Finding a target formation energy among crystals that contain caesium

Which of these 14 crystals that contain caesium has a formation energy of −1.664 eV/atom, to within 0.080 eV/atom? We find out by calculating candidates one after another with PBE in GPAW 26.7.0.

The mean atomic mass of each candidate is already known and is listed below.

| candidate | mean atomic mass (u) |
|---|---|
| Cs4HCl2F (Cmmm) | 77.8 |
| CsRb4Ca2As3 (I4/mmm) | 78.0 |
| CsSn2Br5 (I4/mcm) | 96.2 |
| Cs2O (R-3m) | 93.9 |
| Cs2Cd3SeN2 (P6/mmm) | 88.8 |
| Cs2Pb2I3Cl3 (Pmm2) | 116.7 |
| Cs5KZnSe4 (Cc) | 98.6 |
| Cs2TaNbO6 (Fm-3m) | 63.6 |
| CsLaNF (R3m) | 76.2 |
| CsLi2AuS2 (C2/m) | 68.0 |
| CsCa2Nb3O10 (P4/mmm) | 40.7 |
| CsRbZrCl6 (F-43m) | 58.0 |
| Cs2K2Ag2BiSb (Pm) | 111.3 |
| CsHg2 (cubic Laves) | 178.0 |

Earlier work on crystals that contain caesium gives a useful rule of thumb: higher mean atomic mass, mostly higher formation energy. That is what steers the next pick.

1. Our first run is on CsLaNF, which gives −1.784 eV/atom.
2. Since the value is too low, we try CsRb4Ca2As3, which has a higher mean atomic mass of 78.0 u. Result: −0.537 eV/atom.
3. That is too high, so we move to a crystal with a lower mean atomic mass: Cs4HCl2F, at 77.8 u. It gives −1.640 eV/atom.

The search is done, since this crystal is the match. Total: three runs.